**Locating the biaxial strain in the (100) plane that yields a desired density for WP2 (Cmc2_1)**

At which biaxial strain in the (100) plane does the density of WP2 (Cmc2_1) reach 9.33 g/cm³, within 0.03 g/cm³? We answer this with r2SCAN calculations in the unnamed plane-wave code. Only the settings -2, -1, 0, +1 and +2 % are admissible for the calculations.

The first run, at 0 %, gives 9.20 g/cm³. The value obtained so far is too low. It is known that stretching a crystal usually lowers its density, so the search moves to -2 % and obtains 9.45 g/cm³.

Linear estimation from the two latest runs gives about -1.0 %. The nearest available setting is -1 %, which returns 9.33 g/cm³. The result is close enough to the target of 9.33 g/cm³, so no further runs are needed.